Calculations with PET-OMAD-S in UPET were used to find the strain along [100] under uniaxial stress at which ZnCd3Se4 (Pm) attains a volume per atom of 26.61 Å³, within 0.01 Å³. Calculations can be performed only at the following settings: 0, +0.8, +1.6 and +2.4 %.

The first run, at +0.8 %, gave 26.70 Å³. The result up to this point was too high. This, together with the fact that stretching a crystal usually gives it more volume, led to 0 % being calculated next, and 26.61 Å³ was obtained. The target of 26.61 Å³ was thus met within the tolerance, and no further runs were made.